# Which of the crystals that contain phosphorus has the wanted minimum direct gap

The search covers 12 crystals that contain phosphorus for a minimum direct gap of 0.93 eV, within 0.05 eV. Each candidate is run separately with r2SCAN in GPAW 26.7.0. Relaxation of the structures was done earlier with rev-vdW-DF2, not with the method used here. The mean atomic mass of each candidate is already known:

```
candidate,structure,mean atomic mass (u)
InPO3,R3m,39
In2PCl,P-6m2,74
Ga2B2PN3,Pmm2,29
Ga2PBr,P-6m2,63
B2PN,P-6m2,17
B6PN5,R32,14
GaP,Fmm2,50
B6PN5,P-62m,14
AgPO3,R3m,37
AsP,Cmc2_1,53
LiPO2,P4mm,17
GaBP2,P-6m2,36
```

Since a higher mean atomic mass has mostly meant a smaller minimum direct gap for crystals that contain phosphorus in earlier results, the next candidate is picked by its mean atomic mass. First up is AgPO3, at 2.02 eV. The result is too high. Next comes In2PCl, whose mean atomic mass is higher (74 u). It gives 0.95 eV. This crystal fits the target, so the search stops here.